## A wanted band gap among crystals that contain cadmium

Question: which of 12 crystals that contain cadmium reaches a band gap of 0.81 eV, within 0.05 eV? Candidates are taken one by one and calculated with WC in GPAW. All structures used here come from an earlier relaxation with HSE06.

The table below gives the known mean atomic mass of each candidate.

| candidate | structure | mean atomic mass (u) |
|---|---|---|
| Cd2SiGeAs2P2 | P1 | 67 |
| Cd6SeS5 | P-62m | 76 |
| CdPb5S6 | C2/m | 112 |
| CdSiAsP | Cc | 62 |
| CdSe | zinc blende | 96 |
| Mg2ZnCdSe4 | I-42m | 68 |
| Cd4Te3Se | Cm | 114 |
| Cd4SeS3 | Cm | 78 |
| CdTiO3 | I4/mcm | 42 |
| Cd2SiSnP4 | I-4 | 62 |
| Cd4TeSeS2 | Cm | 90 |
| CdSn5S6 | C2/m | 75 |

In previous results for crystals that contain cadmium, the band gap is mostly smaller when the mean atomic mass is higher. That trend guides which candidate to try. The search begins with Cd4TeSeS2, whose band gap is 0.29 eV. That is below the target, so the next candidate has a lower mean atomic mass: Mg2ZnCdSe4, at 68 u. It gives 1.47 eV. From the last two results, a straight line meets the target at a mean atomic mass of roughly 80 u. Among those left, Cd4SeS3 is nearest with 78 u, and its result is 0.77 eV. This crystal is the one that was looked for, so the search stops here.